The question now is which of 11 sheets that contain sulfur has a minimum direct gap of 3.97 eV, to within 0.07 eV. I calculate the minimum direct gap with PBEsol in VASP, one candidate at a time.

I start from the mean nearest-neighbour distance of the candidates, which is known from earlier calculations:

\begin{tabular}{lr}
\hline
candidate & mean nearest-neighbour distance (Å) \\
\hline
PbSO4 & 1.647 \\
Ga3In3Se4S2 & 2.460 \\
Sb2As2Te3S3 & 2.665 \\
Ta2BiSbS4O4 & 2.185 \\
Sn2Se3S & 2.647 \\
Ta2BiAsS4O4 & 2.108 \\
Bi2Te2S & 2.996 \\
Ta2BiPS4O4 & 2.055 \\
AlGe2SbS5 & 2.576 \\
NbS2Br2 & 2.378 \\
Al2GaIn3S6 & 2.411 \\
\hline
\end{tabular}

Within sheets that contain sulfur, earlier results point to a trend: the mean nearest-neighbour distance and the minimum direct gap mostly move in opposite directions. I choose the next candidate with this in mind.

My first choice is Sb2As2Te3S3, with a result of 0.27 eV.

That is too low, so I turn to a crystal with a smaller mean nearest-neighbour distance: PbSO4, at 1.647 Å. It gives 3.92 eV.

The result lies within the tolerance of the target, which makes this the crystal I wanted.